## The pressure at which Ru (hcp) reaches a target minimum optical phonon frequency

We look for the pressure at which the minimum optical phonon frequency of Ru (hcp) reaches 170 cm⁻¹ within 1 cm⁻¹, and answer this with GFN1-xTB calculations in tblite. The available settings are 0, 2, 4, 6 and 8 GPa, and no others.

At 0 GPa, the first run yields 158 cm⁻¹.

A first result below the target at the outermost setting leaves only one direction open. The search therefore turns to 4 GPa and finds 164 cm⁻¹.

A linear estimate from the last two runs places the target near 8.0 GPa. We run at 8 GPa, the closest setting available, and obtain 170 cm⁻¹.

This lies within the tolerance of the target, so the search ends.